**Which biaxial strain in the (001) plane brings the band gap of ZrHf3O8 (P1) to its target value**

At what biaxial strain in the (001) plane does the band gap of ZrHf3O8 (P1) come to 3.95 eV, within 0.01 eV? To answer this, we ran calculations with PBEsol in VASP at a sequence of settings. The calculations could only be carried out at 0, +0.5, +1 and +1.5 %, so the answer has to be read from these settings.

Our starting point was +0.5 %, where the calculation gave 4.03 eV. That was higher than wanted, but one run could not show which way to go, so we probed at 0 % as well and found 4.07 eV. Following a straight line through the previous two results, we expected to meet the target at about +1.50 %. The closest available setting, +1.5 %, gave 3.95 eV. This lies within the tolerance, so the search ended here after three runs.